Finding the thickness of a film with (110) faces that gives LaAu (CsCl type) a chosen density of states near the Fermi level

The question is at which thickness of a film with (110) faces the density of states near the Fermi level of LaAu (CsCl type) reaches 0.962 states/eV per atom, within 0.004 states/eV per atom. Calculations with RPBE in VASP 6.6.1 answer it. Before these calculations, all structures were relaxed with PBEsol. The permitted settings are 5.3, 10.5, 15.8 and 21 Å. Runs at other settings are not possible.

Starting at 21 Å gives a value of 0.924 states/eV per atom.

The opening run used the extreme setting at one end. Its value lay below the target. The remaining candidates all lie on one side of it. Of these, 15.8 Å comes next. It yields 0.963 states/eV per atom.

This value counts as a match for the target of 0.962 states/eV per atom. The search ends here.